The density of Nb3WO8 (Cmmm) is to reach 7.19 g/cm³, within 0.02 g/cm³, by a suitable choice of biaxial strain in the (010) plane. Calculations with r2SCAN in VASP find it. The available settings are limited to -2, -1, 0, +1 and +2 %.

Run 1, at 0 %, gives 7.02 g/cm³. The value is too low. We know that stretching a crystal usually lowers its density, so -1 % is the setting to try, and it yields 7.14 g/cm³.

Not far enough yet. The next run, further along at -2 %, gives 7.26 g/cm³. The target 7.19 g/cm³ falls between the results for the adjacent settings -2 % and -1 %, and neither lies within the tolerance. The closest result is 7.14 g/cm³, for -1 %. A linear estimate gives about -1.4 %.